# Searching crystals of three elements for a chosen density

Using PBE in VASP 6.6.1, we search 12 crystals of three elements for one with a density of 5.00 g/cm³, allowing a deviation of 0.50 g/cm³. Candidates are calculated one at a time. Before the search begins, the mean atomic mass is known for every candidate. The table lists these values.

| candidate | structure | mean atomic mass (u) |
|---|---|---|
| ScTaO4 | Pc | 48 |
| HfMoSi | Pnma | 101 |
| PdRuSi2 | Pmc2_1 | 66 |
| Sc5NiN6 | P-3m1 | 31 |
| Ga2Hg3Pt3 | Pm | 166 |
| Cu6AgPt | P-6m2 | 86 |
| Rb2BrCl | P4/mmm | 72 |
| Ta6CN2 | P-31m | 125 |
| ScB3N4 | P-43m | 17 |
| AlPt5P | P4/mmm | 148 |
| MgHfO3 | C2/m | 50 |
| MgRhP2 | R3m | 47 |

For crystals of three elements, a higher mean atomic mass has mostly gone together with a higher density in earlier results, and this helps us decide which candidate to try.

We begin with HfMoSi. Its density comes out as 10.07 g/cm³.

The value lies above the target. We therefore choose a crystal with a lower mean atomic mass, namely ScTaO4 (48 u), which gives 7.19 g/cm³.

That is too high. Moving to a lower mean atomic mass, we take Sc5NiN6, whose mean atomic mass is 31 u. Its result is 4.65 g/cm³.

This result meets the tolerance, so this crystal is the one we wanted.